## The biaxial strain in the (001) plane that gives Na2CO3 (C2/m) a chosen volume per atom

The task is to find a biaxial strain in the (001) plane for Na2CO3 (C2/m). At that biaxial strain in the (001) plane, the volume per atom should be 11.829 Å³, within 0.030 Å³. Calculations with PBE in VASP answer this. The settings at which a calculation may be performed are restricted to -2.4, -1.2, 0, +1.2 and +2.4 %.

The search begins at 0 %. There the value is 11.971 Å³. So far the result was too high. It is known that stretching a crystal usually gives it more volume. That pointed to −1.2 % as the next setting. The run gave 11.831 Å³. The value is close enough to the target. No further runs are needed.